### Target formation energy: candidates among crystals that contain bismuth

We search 10 crystals that contain bismuth for a formation energy of −0.419 eV/atom, allowing 0.080 eV/atom. The formation energy of each candidate is computed separately with PBEsol in VASP.

We start from the mean atomic mass of each candidate, already available and shown below.

| candidate | structure | mean atomic mass (u) |
|---|---|---|
| PrBi2BrO4 | P4/mmm | 87.85 |
| Bi2SbTe3 | P-3m1 | 153.75 |
| CuAuBi | P4/nmm | 156.50 |
| Bi2TeCl2O | P-4m2 | 105.41 |
| Bi4TeSe | P-3m1 | 173.75 |
| Si3Bi4O12 | I-43d | 58.53 |
| Au3Bi | Pmmn | 199.97 |
| Mg12BiAs6P | R-3m | 49.06 |
| In5Ag3Au2Bi2 | Cm | 142.47 |
| LaCrBiO | P4/nmm | 103.97 |

In earlier results for crystals that contain bismuth, the mean atomic mass and the formation energy mostly rose together, with a higher mean atomic mass matching a higher formation energy. This informs which candidate comes next.

The calculation for Bi4TeSe, the first candidate, yields a formation energy of −0.125 eV/atom. Since the value is above the target, we turn to Bi2SbTe3, with a lower mean atomic mass of 153.75 u. It returns −0.058 eV/atom. Contrary to the rule of thumb, the result for Bi2SbTe3 is further from the target. So the mean atomic mass does not fully determine the outcome. The search goes on. To bring the value down, the next candidate has a lower mean atomic mass. This is In5Ag3Au2Bi2 at 142.47 u, giving 0.012 eV/atom. With In5Ag3Au2Bi2, the result moved away from the target despite its mean atomic mass. The mean atomic mass is therefore not all that counts, and we continue. To bring the value down, the next candidate has a lower mean atomic mass. This is Bi2TeCl2O at 105.41 u, giving −0.433 eV/atom. That meets the target of −0.419 eV/atom within the tolerance. The search ends here, after four runs.